### A survey of films that contain scandium for a chosen ionisation energy

Which of 14 films that contain scandium has an ionisation energy of 6.56 eV, within 0.09 eV? The ionisation energy is determined for one candidate at a time with VASP using PBEsol. As a starting point, the band gap of every candidate is available from earlier calculations, and these values are given in the following table.

```json
[
  {"candidate": "ScNbC2(10-10)", "crystal structure": "R-3m", "film": "3.7 Å", "band gap (eV)": 0.1},
  {"candidate": "LiScS2(11-20)", "crystal structure": "P-6m2", "film": "4.3 Å", "band gap (eV)": 2.0},
  {"candidate": "Sc2AlIn3N6(010)", "crystal structure": "C2/m", "film": "14.4 Å", "band gap (eV)": 0.4},
  {"candidate": "NaScSi2O6(001)", "crystal structure": "C2/c", "film": "7.7 Å", "band gap (eV)": 1.9},
  {"candidate": "Y2ScInN4(11-20)", "crystal structure": "R-3m", "film": "6.7 Å", "band gap (eV)": 1.0},
  {"candidate": "BaScIO2(100)", "crystal structure": "Cmcm", "film": "9.1 Å", "band gap (eV)": 0.3},
  {"candidate": "Sc2InN3(001)", "crystal structure": "–", "film": "10 Å, Sc at the surface", "band gap (eV)": 0.7},
  {"candidate": "ScZnAlO4(11-20)", "crystal structure": "R3m", "film": "4.8 Å", "band gap (eV)": 2.9},
  {"candidate": "YScInN3(010)", "crystal structure": "Imm2", "film": "4.7 Å", "band gap (eV)": 1.5},
  {"candidate": "MgScSe2I(100)", "crystal structure": "I-4m2", "film": "8.5 Å", "band gap (eV)": 0.8},
  {"candidate": "KScO2(11-20)", "crystal structure": "R-3m", "film": "6.4 Å", "band gap (eV)": 2.9},
  {"candidate": "Sc2O3(100)", "crystal structure": "C2/m", "film": "11.3 Å", "band gap (eV)": 3.7},
  {"candidate": "Sc5InN6(100)", "crystal structure": "C2/m", "film": "6.8 Å", "band gap (eV)": 0.7},
  {"candidate": "ScInN2(100)", "crystal structure": "C2/m", "film": "13.7 Å", "band gap (eV)": 1.5}
]
```

Earlier results for films that contain scandium show that those with a larger band gap mostly have a higher ionisation energy, and this trend guided the choice of candidates.

The first candidate is Sc2AlIn3N6(010), whose ionisation energy comes out as 3.91 eV. Too low a result leads next to Sc2O3(100), whose band gap of 3.7 eV is larger, and the calculation gives 6.52 eV. This value matches the target of 6.56 eV within the tolerance, so this crystal is the one sought.